The aim of this search is to find the biaxial strain in the (0001) plane at which the in-plane stress of KLiNb2O6 (R3m) reaches -1.20 GPa, within 0.20 GPa. Each setting is checked by a calculation with r2SCAN in VASP 6.6.1. Runs are possible only at the following settings: -1.6, -0.8, +0.8 and +1.6 %.

A first calculation at +0.8 % yields 1.19 GPa. The value obtained so far is too high. Because more stretching needs more tensile stress, the search moves to -1.6 %, which gives -2.31 GPa.

Drawing a straight line through the two most recent results puts the target near -0.84 %, so the next run uses the closest available setting, -0.8 %, and obtains -1.10 GPa. This meets the target within the allowed tolerance, and the search ends with three runs in total.

All of these runs are collected in the following table, in the sequence in which they were carried out.

```
strain (%)  in-plane stress (GPa)
0.8                          1.19
-1.6                        -2.31
-0.8                        -1.10
```